Locating a target minimum direct gap within crystals that contain carbon

The question is which of 9 crystals that contain carbon has a minimum direct gap equal to 6.58 eV to within 0.20 eV. Candidates are calculated one after another with PBE+D3(BJ), using GPAW 26.7.0. Structures used in these calculations had been relaxed with PBEsol.

Each candidate is listed with its mean atomic mass, which does not need to be calculated.

```
candidate   structure  mean atomic mass (u)
SnC          wurtzite                    65
Si4SnC5          P3m1                    29
Al5Ga5C6N2       P3m1                    32
Si2SnC3         I-4m2                    35
SnC            P6_3mc                    65
Si4PbC5          P3m1                    38
SiCO4          C222_1                    17
Ge2CO6             C2                    28
MgCO3            R-3c                    17
```

Selection rule, valid for crystals that contain carbon: a higher mean atomic mass mostly indicates a smaller minimum direct gap, according to earlier results.

The first candidate is Ge2CO6. Its minimum direct gap is 3.88 eV.

To raise the result, SiCO4 is chosen, whose mean atomic mass is lower (17 u). Its value is 6.67 eV.

This is the crystal that was looked for. No further candidates are examined.